Which of 11 crystals of three elements has an effective hole mass of 0.526 mₑ, within 0.050 mₑ? We calculate the effective hole mass with PBE in VASP 6.6.1, one candidate at a time. We already know the band gap of each candidate from previous calculations. The values are as follows.

```
candidate	structure	band gap (eV)
Y5GaN6	P-6m2	0.88
B5P4N	R3m	0.90
Sr2Ta2O7	Fd-3m	1.64
Cd2As3I	C2/c	0.71
Ca3Al2N4	C2/c	2.54
Mg3Zn3P4	P-43m	0.74
ScAlBr6	R-3	2.06
TaBiO4	Cmc2_1	2.50
Al4BiSb3	P-4m2	0.75
Mg3Cd5Te8	Cm	1.12
Ag3SbS3	R3c	0.94
```

Earlier results for crystals of three elements show that those with a larger band gap mostly have a larger effective hole mass. We use this to guide the choice.

Our first choice, Sr2Ta2O7, yields 1.373 mₑ. The value is too high. Next comes Cd2As3I, whose band gap of 0.71 eV is smaller, and it gives 0.506 mₑ. The result lies within the tolerance of the target, which makes this the crystal we seek.